We ask at which shear strain between [110] and [001] the band gap of CsPbBr3 (cubic perovskite) reaches 1.396 eV, within 0.004 eV, and answer this with PBEsol calculations in VASP. Runs are available at 0, +1.8, +3.6 and +5.4 % and at no other settings.

A first run at 0 % returns 1.423 eV. Because the first run was already at a limit of the range and came out too high, the remaining choices all fall on one side. +1.8 % was next in line and produced 1.394 eV. The result falls within the tolerance, so this setting is the one we keep.